I sought the biaxial strain in its plane at which the mean nearest-neighbour distance of NbSeS (single layer) comes to 2.5330 Å with a tolerance of 0.0010 Å, running PBE calculations in VASP at several settings. The available data are limited to the settings -0.75, 0, +0.75 and +1.5 %.

I started the search at 0 %, where the value comes out as 2.5244 Å. The value so far is too low. Since stretching a crystal usually moves its atoms apart, I move to +1.5 %, which gives 2.5369 Å. A linear estimate from the last two results places the target near +1.03 %. I therefore ran at +0.75 %, the closest setting available, which gives 2.5306 Å. No setting meets the tolerance. The target of 2.5330 Å lies between the results for +0.75 % and +1.5 %, two neighbouring settings, but neither comes close enough. The nearer of the two is +0.75 %, with 2.5306 Å, and a straight line between the two results reaches the target at about +1.04 %.

All of the runs discussed so far appear in the table that follows, in the order in which I performed them.

```
strain (%)	mean nearest-neighbour distance (Å)
0	2.5244
1.5	2.5369
0.75	2.5306
```